# Finding the number of layers at which PbSnS2 (Amm2) reaches a target mean nearest-neighbour distance

We want a mean nearest-neighbour distance of 2.611 Å for PbSnS2 (Amm2), within 0.001 Å. The setting to change is the number of layers. All runs are r2SCAN+rVV10 calculations in the unnamed plane-wave code. The available settings are 1, 2, 3 and 5 layers. Runs at any other setting are not possible.

At 5 layers, the first run gives 2.625 Å.

We started at an extreme setting. The value there is too high. This leaves settings on one side only. Next comes 2 layers, with a result of 2.611 Å. That is within the tolerance, so the search stops here.